From a set of 8 crystals of three elements, a crystal with a minimum direct gap of 0.604 eV is sought, with a tolerance of 0.050 eV. The minimum direct gap is computed for one candidate at a time using optB86b-vdW in VASP. The atomic positions and cell parameters were fixed at the result of a preceding relaxation with r2SCAN+rVV10. Each candidate is listed below together with its mean atomic mass, which is already known.

```
candidate  structure  mean atomic mass (u)
PbBi2Te4        R-3m                 162.2
Ag2WSe4        I-42m                 102.2
WMo3S8          Pmm2                  60.7
GeSnS3        P2_1/c                  57.5
Ge7SnSe8          Cm                  78.7
ZnMoO4        I4_1/a                  37.6
Sn2TeSe       P2_1/m                 111.0
ZnSeO4        I4_1/a                  34.7
```

Earlier results for crystals of three elements show that those with a higher mean atomic mass mostly have a smaller minimum direct gap. This relation is used to guide the choice of candidates. ZnSeO4 is taken as the first candidate. The calculated minimum direct gap is 2.590 eV. Being above the target, this result points to a crystal with a higher mean atomic mass. PbBi2Te4, whose mean atomic mass is 162.2 u, gives 0.574 eV. This crystal is therefore the one sought, and the search ends after two runs.